Finding the share of Te replaced by Se at which Te (P3_121) reaches a set volume per atom

Goal: a volume per atom of 28.007 Å³ for Te (P3_121), within 0.400 Å³, by adjusting the share of Te replaced by Se. All runs use rVV10 in the unnamed code. Calculations can be run at 0, 16.7, 50, 83.3 and 100 %, but not at values in between or beyond these.

At 0 %, the first calculation yields 35.558 Å³.

Because the first run, at the end of the range, gave a value that was too high, I could only move in one direction. I chose 50 % and obtained 30.980 Å³.

Drawing a straight line through the last two points, I expect the target at about 82 %. The run at 83.3 %, the nearest setting, gives 28.202 Å³.

This result is close enough to the target of 28.007 Å³, and I end the search after three runs.